The aim is to identify, among 8 crystals of space group Pm that contain oxygen, one with a band gap of 1.75 eV within 0.10 eV, and to this end the candidates are calculated one at a time with WC in Quantum ESPRESSO 7.5. The crystal structures used in these calculations had previously been relaxed with r2SCAN.

The search can draw on the mean atomic mass, known for every candidate and set out in the table below.

| candidate | mean atomic mass (u) |
|---|---|
| NaLiHf4Bi2O12 | 67.7 |
| TaNb2VO10 | 41.3 |
| NaLiSc2Hf4O12 | 51.3 |
| WSnO5 | 54.6 |
| TiTaNb2O8 | 45.2 |
| ZrSiGe2O8 | 32.7 |
| TiTaNbVO8 | 41.7 |
| HfW2SnO10 | 58.9 |

For crystals of space group Pm that contain oxygen, earlier results indicate that a higher mean atomic mass mostly comes with a larger band gap. This relation is used to direct the search. The first crystal calculated is TaNb2VO10, which gives 1.50 eV. The result is too low, so a candidate with a higher mean atomic mass is needed, and TiTaNbVO8, at 41.7 u, gives 0.00 eV. The outcome for TiTaNbVO8 goes against the rule of thumb, since it lies further from the target, and so the mean atomic mass cannot be all that matters. The search carries on. Because the value is below the target, WSnO5 is tried next, since its mean atomic mass of 54.6 u is higher. It returns 1.81 eV. It follows that this is the crystal being looked for, found after three runs.